The goal is a density of 6.3 g/cm³ for ZnS (zinc blende), with a tolerance of 0.2 g/cm³. We vary the share of Zn replaced by Hg and calculate each case with PBEsol in GPAW. Only a fixed set of settings can be run: 0, 25, 50, 75 and 100 %.

The search begins at 0 %, and this run gives 4.2 g/cm³. The opening run, at one extreme of the settings, fell short of the target. Because of this, only settings on one side are left. We try 25 % next and obtain 5.3 g/cm³. The last two runs define a straight line. It meets the target at about 48 %, so we take the nearest setting, 50 %. The result is 6.2 g/cm³. The result lies within the tolerance, so no further runs are needed.